## Target band gap of AlGa2N3 (Cm): search over the strain along [100] under uniaxial stress

The band gap of AlGa2N3 (Cm) is to be brought to 2.34 eV, within 0.01 eV, by choosing the strain along [100] under uniaxial stress. Calculations use PBE in CP2K. Only the settings -1.5, 0, +1.5 and +3 % are available for calculation.

At 0 %, the first run yields 2.31 eV.
The value is too low. The direction is not yet known, so a further run is made at +1.5 %. It yields 2.20 eV.
The last step was in the wrong direction. Going the other way, the run at -1.5 % gives 2.35 eV.
The target is met within the tolerance. The search ends with this run.